**The maximum zone-centre phonon frequency without LO shift across crystals that contain tellurium and the search for a desired value**

To identify, among 12 crystals that contain tellurium, a crystal with a maximum zone-centre phonon frequency without LO shift of 195.06 cm⁻¹ to within 7.00 cm⁻¹, MACE-MPA-0+D3(BJ) calculations in MACE are carried out for one candidate after another. From earlier work, the mean nearest-neighbour distance is available for each of the candidates, and is collected in the following table.

| candidate | structure | mean nearest-neighbour distance (Å) |
|---|---|---|
| Sb2Te2Se | R-3m | 2.985 |
| CdTe | wurtzite | 2.835 |
| Zn3Cd2HgTe6 | P3m1 | 2.721 |
| Au2HgSiTe4 | I-42m | 2.632 |
| Sb4Te3S3 | P2/m | 2.776 |
| Ga4Te2SeS | Pm | 2.463 |
| TeO3 | R-3c | 1.945 |
| Sb4Te3Se3 | P-1 | 2.883 |
| Li2HgSiTe4 | I-42m | 2.603 |
| AlAgTe2 | P3m1 | 2.737 |
| InTe | R3m | 2.815 |
| ZnCd4TeSe4 | R3m | 2.620 |

Among crystals that contain tellurium, a larger mean nearest-neighbour distance has generally gone together with a lower maximum zone-centre phonon frequency without LO shift in earlier results. The search makes use of this.

For Au2HgSiTe4, the first crystal calculated, the maximum zone-centre phonon frequency without LO shift is 295.28 cm⁻¹. Being too high, the result points towards a larger mean nearest-neighbour distance. The choice falls on Sb4Te3S3 (2.776 Å), which gives 235.81 cm⁻¹. Of the candidates not yet calculated, Sb4Te3Se3, with a mean nearest-neighbour distance of 2.883 Å, lies nearest to the linear estimate of 2.875 Å. It gives 185.36 cm⁻¹. A linear estimate places the target at a mean nearest-neighbour distance of about 2.862 Å, and the remaining candidate nearest to it is CdTe, whose mean nearest-neighbour distance is 2.835 Å. Its result is 141.69 cm⁻¹. Contrary to the rule of thumb, CdTe has moved away from the target, and so the mean nearest-neighbour distance cannot be the only factor. We carry on with the remaining candidates. Being too low, the result points towards a smaller mean nearest-neighbour distance. The choice falls on InTe (2.815 Å), which gives 196.07 cm⁻¹. The result agrees with the target of 195.06 cm⁻¹ to within the tolerance, so this crystal is the one required.